### Finding the pressure at which GaCo (CsCl type) has the required density of states near the Fermi level

r2SCAN calculations in GPAW are used to find at which pressure the density of states near the Fermi level of GaCo (CsCl type) equals 0.534 states/eV per atom, within 0.004 states/eV per atom. The accessible settings are limited to 0, 5, 10, 15 and 20 GPa, and no intermediate values can be run.

The first run, at 20 GPa, gives 0.526 states/eV per atom. With the first run at the end of the available range and its result too low, all remaining candidates lie on one side. 15 GPa is tried next and gives 0.544 states/eV per atom. Between the neighbouring settings 15 GPa and 20 GPa lies the target of 0.534 states/eV per atom, but neither result is within the tolerance. The nearest result belongs to 20 GPa, at 0.526 states/eV per atom. Interpolating linearly between the two gives about 17.8 GPa as the point where the target would be reached.